This search determines which of 9 crystals of space group Pmmm reaches a transverse speed of sound of 4.342 km/s within 0.100 km/s. The transverse speed of sound is obtained with MACE-MPA-0+D3(BJ) in MACE, for one candidate per run. Each candidate is listed with its mean atomic mass, which does not need to be calculated.

\begin{tabular}{lr}
\hline
candidate & mean atomic mass (u) \\
\hline
SiGeSn2O8 & 39 \\
Cs2Sn2I3Br3 & 112 \\
CsRbO2 & 63 \\
SiGe2SnO8 & 35 \\
ScAl2InN4 & 34 \\
Sc2AlInN4 & 36 \\
BaSrHfTiO6 & 55 \\
Si2GeSnO8 & 31 \\
TiSiO4 & 23 \\
\hline
\end{tabular}

Earlier results for crystals of space group Pmmm show that those with a higher mean atomic mass mostly have a lower transverse speed of sound. This guides the choice of candidates. Run 1, SiGe2SnO8: 4.561 km/s. The value is too high. SiGeSn2O8, with its higher mean atomic mass of 39 u, is calculated next and yields 4.367 km/s. The value lies within the tolerance around the target of 4.342 km/s, so this crystal is the one sought.